Finding a crystal with a required ionisation energy among films that contain sulfur

In this example we ask which of 11 films that contain sulfur has an ionisation energy of 4.58 eV, within 0.07 eV. The ionisation energy is calculated for one candidate at a time, using r2SCAN in VASP. All structures had been relaxed beforehand, using PBEsol. The following table gives the band gap for every candidate. These values were obtained in earlier calculations.

```
candidate       crystal structure                    film  band gap (eV)
SnPbSeS(11-20)                R3m                   8.4 Å          1.144
MgCdSeS(11-20)                R3m                   8.3 Å          2.654
Pb4SeS3(10-10)               R-3m                   3.6 Å          0.951
TeS2(10-11)                     –  10 Å, S at the surface          0.456
CaS(001)                rock salt                   8.5 Å          2.929
Cd5SeS4(100)                 Imm2                   6.2 Å          2.127
Na3PS4(001)                     –  14 Å, S at the surface          2.867
Pb2SeS(11-20)                P3m1                   5.0 Å          2.021
SrS(001)                rock salt                   9.0 Å          2.939
NaBiS2(11-20)                R-3m                   8.0 Å          2.114
CaSO4(110)                  F-43m                   9.0 Å          4.859
```

For films that contain sulfur, earlier results suggest a simple rule: where the band gap is larger, the ionisation energy is mostly higher as well. We let this rule guide the search.

The first candidate is SrS(001), with a calculated ionisation energy of 4.71 eV. The result lies above the target. We therefore turn to Na3PS4(001), which has a smaller band gap of 2.867 eV, and obtain 6.02 eV. This is a step in the wrong direction, although the rule of thumb suggested otherwise. The band gap is clearly not all that counts, as the case of Na3PS4(001) shows. Since the value is too high, the next candidate should have a smaller band gap. We take Pb4SeS3(10-10) (0.951 eV) and find 4.58 eV. Since the value lies within the tolerance, this is the crystal we set out to find. In total the search required three runs.